Task: find the biaxial strain in the (0001) plane at which the volume per atom of In5As2P3 (R3m) reaches 27.364 Å³, within 0.090 Å³. Each trial is a PBEsol calculation in VASP 6.6.1. The settings that can be run are -2.4, -1.2, 0, +1.2 and +2.4 %, and nothing in between.

We start at 0 % and obtain 26.503 Å³. So far the result is too low, and it is known that stretching a crystal usually gives it more volume. The search therefore continues with +1.2 % and obtains 26.948 Å³.

From a linear estimate based on the last two runs, the target lies near +2.3 %. The closest setting we can use is +2.4 %, giving 27.400 Å³. The target of 27.364 Å³ is now met within the tolerance, and the search is complete.